# A numerical search through crystals that contain germanium for a wanted band gap

Which of 13 crystals that contain germanium has a band gap of 2.54 eV, within 0.10 eV? I calculate the band gap candidate by candidate with MS2 in VASP 6.6.1. For each candidate the formation energy is available from earlier calculations and is listed here.

| candidate | structure | formation energy (eV/atom) |
|---|---|---|
| TaGe | rock salt | 0.097 |
| SrGeO3 | cubic perovskite | -2.391 |
| MgGeN2 | P3m1 | -0.442 |
| Si5GeSnC5 | R3 | 0.086 |
| GeSnO4 | Cmmm | -1.830 |
| Ge5Pb3 | Pm | 0.217 |
| Ni2SiGe | Pmm2 | -0.281 |
| Ca3GeAs | Pm-3m | -0.493 |
| Si3GeSn2 | Imm2 | 0.168 |
| SiGe | NiAs type | 0.461 |
| CdGeSe2 | P4/mmm | -0.317 |
| Li2MoGeO6 | R-3 | -2.011 |
| HfGeO4 | I4_1/amd | -2.799 |

In earlier results for crystals that contain germanium, the ones with a higher formation energy have mostly shown a smaller band gap. This guides which candidate I try next.

For the first candidate, Ni2SiGe, the result is 0.00 eV. Too low. The next candidate has a lower formation energy: Li2MoGeO6 (-2.011 eV/atom). The result is 2.51 eV. The result is close enough to 2.54 eV, so this crystal is my answer.